We want to know the share of Mo replaced by Nb for which the volume per atom of Mo (bcc) comes to 16.2 Å³ within 0.1 Å³. Calculations with PBEsol, carried out in Quantum ESPRESSO 7.5, will tell us. The calculations in this exercise can only be run at the following settings: 0, 25, 50, 75 and 100 %.

At 0 %, where we start, the calculation gives 15.3 Å³. Run one took an extreme setting and fell short. Settings on one side are all that is left. Trying 25 % gives 15.8 Å³. The linear estimate based on the last two runs is about 45 %. Since 50 % is the nearest setting we have, we run there and find 16.3 Å³. This meets the target of 16.2 Å³ within the tolerance, and the search is complete.

Taken together, the calculations above make up the following list of runs, given in chronological order.

```
share replaced (%)	volume per atom (Å³)
0	15.3
25	15.8
50	16.3
```